## Finding the biaxial strain in the (0001) plane that gives Si3N4 (P6_3/m) a target minimum direct gap

The goal is a minimum direct gap of 4.65 eV, within 0.02 eV, for Si3N4 (P6_3/m), and the setting we vary is the biaxial strain in the (0001) plane. All runs use PBE+D3 in CP2K 2026.2. Before these calculations, all structures were relaxed with PBEsol. The settings open to us are -2, -1, 0, +1 and +2 %, and no runs are possible in between.

At 0 %, the first calculation yields 4.49 eV.

Because the result is too low and the trend is not yet known, a second calculation follows at -1 %, with 4.39 eV.

Fitting a straight line through the two most recent results gives about +1.6 %, and the nearest setting, +2 %, yields 4.64 eV.

The result is within the tolerance, which completes the search after three runs.